Candidates from 10 crystals that contain zinc are calculated one by one with PET-OMat-S in UPET until one has a transverse speed of sound of 2.351 km/s within 0.040 km/s. From earlier calculations, the candidates have the following mean nearest-neighbour distances.

\begin{tabular}{lrr}
\hline
candidate & structure & mean nearest-neighbour distance (Å) \\
\hline
Zn2Ge2AsP3 & C2 & 2.3769 \\
ZnCdW2Se8 & P2 & 2.5029 \\
MgHf4ZnI2N6 & I4/mmm & 2.2969 \\
ZnCd3S4 & P-43m & 2.4519 \\
Zn2TeS & R3m & 2.4431 \\
Ba3Sr3Zn2N6 & P-6 & 2.2749 \\
ZnSnH6 & Imma & 1.8281 \\
NaZn2AlTe4 & I-42m & 2.7065 \\
MgZnCd2S4 & Cm & 2.4402 \\
MgZn3Cd3Se7 & R3m & 2.5458 \\
\hline
\end{tabular}

Since earlier results for crystals that contain zinc show that a larger mean nearest-neighbour distance mostly goes with a lower transverse speed of sound, the choice follows this trend.

For the first candidate, MgHf4ZnI2N6, the transverse speed of sound is 2.530 km/s. Being too high, the result calls for a larger mean nearest-neighbour distance. Zn2Ge2AsP3, with 2.3769 Å, gives 3.260 km/s. The result for Zn2Ge2AsP3 moved away from the target, against the rule of thumb, so the mean nearest-neighbour distance is not all that counts. The search continues. Since the result is too high, we turn to a larger mean nearest-neighbour distance and take MgZn3Cd3Se7 (2.5458 Å). It gives 1.977 km/s. A straight line through the last two points gives a mean nearest-neighbour distance of about 2.4966 Å. We take ZnCdW2Se8, whose mean nearest-neighbour distance of 2.5029 Å is nearest among those left, and obtain 1.646 km/s. ZnCdW2Se8 moved away from the target despite the rule of thumb, showing that the mean nearest-neighbour distance does not decide alone. The search continues. Since the result is too low, we turn to a smaller mean nearest-neighbour distance and take MgZnCd2S4 (2.4402 Å). It gives 2.324 km/s. This crystal matches the target of 2.351 km/s within tolerance and is the one sought, found after five runs.